The question was at which pressure the volume per atom of CuAgSn (I4mm) reached 17.354 Å³, within 0.100 Å³. It was answered with PET-OMat-S calculations in UPET. Runs were available for 0, 4, 8 and 16 GPa, and only for these.

A first run was made at 8 GPa. It gave 16.749 Å³. 4 GPa was run next and gave 17.373 Å³. It lay on the side indicated by physics, since pressure lowers the volume per atom and the value so far had been too low. With this the target of 17.354 Å³ was met within the tolerance, and the search stopped.